# Setting the density of CdTe (zinc blende) by adjusting the share of Cd replaced by Hg

Using CP2K at the LDA level, I search for the share of Cd replaced by Hg that brings the density of CdTe (zinc blende) to 7.811 g/cm³, with a tolerance of 0.100 g/cm³. For this question I was limited to 0, 25, 50, 75 and 100 %.

I start at 25 % and obtain 6.468 g/cm³. The value lies below the target. With only one point I cannot tell the direction, so I try 50 % next and obtain 6.985 g/cm³.

A straight line through the last two runs reaches the target at about 90 %. The nearest available setting is 100 %, which gives 8.028 g/cm³. Because the target falls between the values at 50 % and 100 %, the next run is at 75 %. The result is 7.508 g/cm³. No setting met the target. The target of 7.811 g/cm³ lies between the results for 75 % and 100 %, which are neighbouring settings, but neither result is within the tolerance. The closest is 100 %, with 8.028 g/cm³. A linear interpolation between the two suggests the target would be reached at about 90 %.